The question addressed here is at which strain along [11-20] under uniaxial stress the volume per atom of NaTiSnBiO6 (R3) reaches 12.13 Å³, within 0.01 Å³. It is answered by PBEsol calculations in VASP. The set of settings at which runs are possible is limited to -3, -2, -1 and 0 %.

The initial run is made at 0 % and yields 12.24 Å³. The current value is too high. It is known that stretching a crystal usually gives it more volume. The search therefore moves to −2 %, which yields 12.16 Å³. The straight line through the two most recent results meets the target at roughly −2.7 %. At −3 %, the nearest setting that can be used, the calculation gives 12.13 Å³. This value meets the target of 12.13 Å³ within the tolerance, and no further run is needed.